I search for the strain along [001] under uniaxial stress that brings the density of NiPtSiGe (Pmn2_1) to 10.445 g/cm³ ± 0.006 g/cm³, calculating with PBEsol in VASP. Available settings: -1.6, -0.8, 0, +0.8 and +1.6 %. Calculations at other settings are not possible.

Starting at -1.6 %, I get 10.501 g/cm³. My current result is too high, and stretching a crystal usually lowers its density. I therefore chose 0 % and obtained 10.446 g/cm³. This result lies within the tolerance of the target, and I stop after two runs.